# Selection of a crystal by Young's modulus from crystals that contain bromine

Which of 14 crystals that contain bromine has a Young's modulus of 50.17 GPa, within 2.00 GPa? We calculated the Young's modulus with PBE in CP2K 2026.2, one candidate at a time.

The volume per atom of each candidate, known from earlier calculations, is listed in the following table.

| candidate | volume per atom (Å³) |
|---|---|
| YBr3 (ReO3 type) | 43.33 |
| LiCuHBr (R3m) | 17.27 |
| CsKPdBr4 (Pmmm) | 40.54 |
| Li5BrCl4 (R-3m) | 18.00 |
| Li4Br3Cl (Pm-3m) | 19.97 |
| LiCuIBr (R3m) | 27.41 |
| Rb2TeBr6 (Fm-3m) | 38.22 |
| Na2BrCl (P4/mmm) | 25.81 |
| LiBr (rock salt) | 21.09 |
| Cs2Sn4Br5Cl5 (Cm) | 36.34 |
| Ti2BrN (P-6m2) | 13.90 |
| Na4BrCl3 (Pm-3m) | 24.67 |
| Rb2SeBr6 (Fm-3m) | 35.76 |
| Li4BrCl3 (Pm-3m) | 18.25 |

Earlier results establish a tendency within crystals that contain bromine: those with a larger volume per atom mostly have a lower Young's modulus. The candidates were chosen with this in mind.

We began with CsKPdBr4, for which the Young's modulus is 12.43 GPa. To raise the result, we selected a crystal with a smaller volume per atom: Rb2SeBr6, at 35.76 Å³. Its calculation yields 13.87 GPa. As the result falls short of the target, we turned to a crystal with a smaller volume per atom, namely LiCuIBr (27.41 Å³), which yields 23.48 GPa. Since the result is too low, Li4Br3Cl, whose volume per atom is smaller at 19.97 Å³, was calculated next, giving 45.70 GPa. Linear estimation from the two most recent results points to a volume per atom of about 18.47 Å³. Among the remaining crystals, Li4BrCl3, with 18.25 Å³, is closest and gave 50.95 GPa. As this value matches the target within the tolerance, the search ends with this crystal, after five runs in total.